**Locating the pressure at which LiAlO2 (R-3m) attains a required minimum direct gap**

We sought the pressure at which the minimum direct gap of LiAlO2 (R-3m) reaches 8.31 eV, within 0.04 eV, using HSE06@PBE calculations in GPAW 26.7.0. The crystal structures had previously been relaxed with PBE. Runs are available at 0, 3, 6 and 12 GPa and at no other settings.

A calculation at 0 GPa gives a value of 8.10 eV. Since the first run was made at an extreme setting and the value obtained was too low, the remaining settings all lie on one side. Of these, 6 GPa is the next, and it gives 8.55 eV. A linear estimate based on the last two points places the target near 2.8 GPa. We therefore ran at 3 GPa, the closest setting available, and obtained 8.34 eV. This meets the target within the tolerance, and the search is therefore complete.